At which strain along [0001] under uniaxial stress does the volume per atom of MgCd2Ag4Sn (R-3m) reach 20.043 Å³, within 0.007 Å³? We answer this with a series of PBE calculations in CP2K 2026.2. Runs were possible at -1.5, -1, -0.5 and 0 % and at no other settings, which limits the question to these points.

The first run, at 0 %, gives 20.185 Å³. The value so far was too high. Because stretching a crystal usually gives it more volume, the next run used -1 %, which gave 20.089 Å³. From the last two runs, a linear estimate puts the target at roughly -1.48 %. At -1.5 %, the closest setting available, the result is 20.046 Å³. The result falls within the tolerance, which ends the search after three runs.